The task is to identify which of 10 crystals of space group Cm has a band gap of 2.44 eV within 0.07 eV. Candidates are calculated one after another with WC, using SIESTA. The candidates are listed below together with their volume per atom, taken from earlier calculations.

| candidate | volume per atom (Å³) |
|---|---|
| MgZn2CdSeS3 | 22.13 |
| Mg2ZnAl3Sb3Te3 | 30.93 |
| ZnCd2HgS4 | 23.21 |
| Zn3CdTe4 | 30.11 |
| AlGa3O6 | 10.35 |
| Hg7Te5SeS | 31.46 |
| Al2Ga3InN6 | 11.85 |
| TaNbBi2 | 22.84 |
| Mg4In8SbAs3 | 25.20 |
| GeSn4Pb7 | 38.20 |

For crystals of space group Cm, a larger volume per atom has been found in earlier results to go mostly with a smaller band gap, and the selection was guided accordingly.

The search is started with Al2Ga3InN6, which gives 1.73 eV. With the result below the target, AlGa3O6 is selected next for its smaller volume per atom of 10.35 Å³. This yields 2.43 eV. As this value lies within the tolerance of the target, the search among the crystals was concluded with this candidate.